### Finding the biaxial strain in the (0001) plane that gives SiGe3Sn6 (R3m) a chosen volume per atom

The question here is at which biaxial strain in the (0001) plane the volume per atom of SiGe3Sn6 (R3m) reaches 29.23 Å³, within 0.04 Å³. I answered it with GFN1-xTB calculations in tblite. We were limited to runs at -0.8, 0, +0.8 and +1.6 %.

I started at 0 %. This gives 29.48 Å³. So far the result is too high. Since stretching a crystal usually gives it more volume, the next setting should be -0.8 %. The run with -0.8 % gives 29.22 Å³. The result matches 29.23 Å³ within the tolerance. So the search stops after two runs. Between the runs, an interpolation puts exactly 29.23 Å³ at about -0.769 %.